The question is which of 11 crystals that contain zinc has an effective hole mass of 0.186 mₑ, within 0.030 mₑ. The effective hole mass is calculated with PBE in VASP, one candidate at a time. For each candidate the minimum direct gap is known from earlier calculations and appears in the following table.

```
candidate,structure,minimum direct gap (eV)
ZnPb2Se2S,I-4m2,1.0
Zn3Cd4Te7,Imm2,0.7
CaZn6CdS8,P-42m,1.9
MgZn4Te4Se,Imm2,1.2
ZnSiSb2,I-42d,0.3
MgZnAl4O8,Cm,3.3
TiZnCS,R3m,1.1
Zn3CdTe2Se2,P-4m2,0.7
Zn3GeTeSe2S,Pm,1.3
MgZnCd2Se4,I-4,1.1
ZnPb2S3,I4/mmm,1.0
```

Among crystals that contain zinc, a larger minimum direct gap has mostly come with a larger effective hole mass in earlier results, which guides the selection.

First, MgZnCd2Se4 is calculated, giving 0.267 mₑ.

Since the result is too high, ZnPb2Se2S is taken next, with its smaller minimum direct gap of 1.0 eV. It gives 0.593 mₑ.

The rule of thumb fails for ZnPb2Se2S, whose result moved away from the target, so more than the minimum direct gap is at work. The search goes on. Since the result is too high, Zn3CdTe2Se2 is taken next, with its smaller minimum direct gap of 0.7 eV. It gives 0.167 mₑ.

The result meets the target of 0.186 mₑ within the tolerance, so this is the crystal sought.